The goal is to find the biaxial strain in the (0001) plane that gives YScGaN3 (P3m1) a density of 5.95 g/cm³, within 0.01 g/cm³. Calculations with PET-OMat-S+D3(BJ) in UPET are used for this. The calculations can only be done at -1.5, -0.75, 0, +0.75 and +1.5 %.

The search begins at 0 %. Here the result is 5.82 g/cm³. So far the result is too low. Since stretching a crystal usually lowers its density, the next setting should be -0.75 %. The run with -0.75 % gives 5.88 g/cm³. A straight line through the last two runs reaches the target at about -1.63 %. The nearest available setting is -1.5 %. It gives 5.95 g/cm³. The result matches 5.95 g/cm³ within the tolerance. So the search stops after three runs.